Among 8 crystals of space group R-3m, I looked for one with a minimum direct gap of 3.866 eV within 0.100 eV, calculating the minimum direct gap with LDA in GPAW for one candidate at a time.

The following table gives the previously calculated formation energy for each candidate.

| candidate | formation energy (eV/atom) |
|---|---|
| InAlN2 | -0.659 |
| ZnSnN2 | -0.001 |
| KScO2 | -3.136 |
| Cs2ICl | -1.985 |
| Ca2AsBr | -1.725 |
| Ca2AsI | -1.608 |
| Li4IN | -0.834 |
| RbLaSe2 | -1.804 |

Within crystals of space group R-3m, earlier calculations show that the minimum direct gap mostly moves against the formation energy, such that a higher formation energy means a smaller minimum direct gap. The search followed this trend. The first candidate was Ca2AsI, for which I obtained a minimum direct gap of 1.559 eV. That is too low. Moving to a lower formation energy, I calculated KScO2, whose formation energy is -3.136 eV/atom, and found 4.034 eV. This is too high, so I turned to a crystal with a higher formation energy: RbLaSe2, whose formation energy is -1.804 eV/atom. It gave 2.346 eV. The result lies below the target, which calls for a lower formation energy. I took Cs2ICl, at -1.985 eV/atom, and its calculation gave 3.837 eV. This matches the target of 3.866 eV within the tolerance, so the search ended here after four runs.